Goal: an ionisation energy of 5.6 eV, with a tolerance of 0.1 eV. Candidates: 10 films with (110) faces. Method: HSE06@PBE in GPAW, one crystal per run. All crystals were relaxed with PBEsol first. For each candidate, earlier calculations have already given the band gap:

```
candidate        crystal structure                     film  band gap (eV)
In2AsP(110)                  I-42d                    8.4 Å            1.6
Si(110)                    diamond          5.8 Å, H-capped            2.2
ZnCdTe2(110)                 I-42d                   11.1 Å            2.2
HfGeTe4(110)                Cmc2_1                    3.8 Å            1.8
SiO2(110)                   rutile                   11.8 Å            5.9
RbInS2(110)                  I-42d                    5.2 Å            3.7
Mg3ZnO4(110)                     –  12 Å, Zn at the surface            2.9
ZnS(110)               zinc blende                   11.4 Å            3.6
BeSe(110)              zinc blende                   10.9 Å            3.2
Mg2HgSi3N6(110)                  –  10 Å, Hg at the surface            3.4
```

Earlier results for films with (110) faces show that a larger band gap mostly goes with a higher ionisation energy. This guides the choice. In2AsP(110) comes first, with an ionisation energy of 5.4 eV. Too low. A crystal with a larger band gap comes next: HfGeTe4(110), at 1.8 eV. It gives 5.4 eV. To bring the value up, the next candidate has a larger band gap: ZnCdTe2(110) (2.2 eV). It returns 5.6 eV. Done in three runs: this crystal is the one that was looked for.